Finding the biaxial strain in the (001) plane that gives Fe2Ni3Pt3 (Pmm2) a chosen volume per atom

The aim is to find the biaxial strain in the (001) plane at which Fe2Ni3Pt3 (Pmm2) has a volume per atom of 12.716 Å³, to within 0.020 Å³. Each trial setting is calculated with PBEsol using VASP 6.6.1. Runs are available at 0, +0.8, +1.6 and +2.4 % and at no other settings.

The first run, at 0 %, gives 12.617 Å³. The value obtained so far is too low. Since stretching a crystal usually gives it more volume, the next run uses +0.8 %, which gives 12.728 Å³.

With 12.728 Å³ at +0.8 %, the target is met, and the search ends after two runs. By interpolation between the runs, exactly 12.716 Å³ would fall at roughly +0.714 %.